For Ti2TaNbO8 (Pm), the biaxial strain in the (100) plane was sought at which the density equalled 5.931 g/cm³ to within 0.005 g/cm³. All runs used PET-OMat-S in UPET. Only the settings 0, +0.8, +1.6 and +2.4 % were available for runs.

The first run, at 0 %, gave 5.968 g/cm³.

It was known that stretching a crystal usually lowers its density. As the current value was too high, the search moved to +0.8 %, which gave 5.930 g/cm³.

The result met the target of 5.931 g/cm³ within the tolerance, so no further runs were made.